Screening crystals that contain germanium by band gap

Among 8 crystals that contain germanium, we look for a band gap of 3.202 eV, within 0.100 eV. Calculations with r2SCAN in VASP test the candidates one after another. The structures were relaxed beforehand with PBEsol, a different method. The table lists the known mean atomic mass of each candidate:

```
candidate    structure  mean atomic mass (u)
MnPdGe           P-62m                 78.00
Hf3Si2GeN8          Pm                 55.45
Ni8Si7Ge            Cm                 46.17
Hf2TiGeO8        P-42m                 50.46
GeSn3O8           P2/m                 46.40
TiCoGe           P-62m                 59.81
Y3Ge6N11          P4bm                 42.83
Ta3Ir3SiGe2        P-6                143.65
```

Earlier results for crystals that contain germanium show a trend. Those with a higher mean atomic mass mostly have a smaller band gap. This guides the choice.

The first candidate is GeSn3O8. Its band gap comes out at 1.709 eV.

This falls short. A lower mean atomic mass should help, so Y3Ge6N11 is tried. Its mean atomic mass is 42.83 u, its result 3.260 eV.

This is close enough to 3.202 eV. The answer is Y3Ge6N11, with 3.260 eV, after two runs.